## Reaching a wanted density in Cu2ZnSnSe4 (I-42m) by adjusting the biaxial strain in the (110) plane

Our aim is to find the biaxial strain in the (110) plane at which Cu2ZnSnSe4 (I-42m) has a density of 5.78 g/cm³, within 0.01 g/cm³. To this end we carry out a series of PBEsol calculations in GPAW 26.7.0. In answering this, we are restricted to the settings at which a run can be made, namely -2.4, -1.6, -0.8 and 0 %.

The search opens with a run at 0 %, which gives 5.73 g/cm³. To correct a value that is too low, we use the fact that stretching a crystal usually lowers its density. It points to -1.6 % as the next setting, for which we find 5.83 g/cm³. A straight line through the last two runs reaches the target at about -0.80 %. The nearest available setting is -0.8 %, which gives 5.78 g/cm³. This meets the target of 5.78 g/cm³ within the tolerance, which brings the search to an end.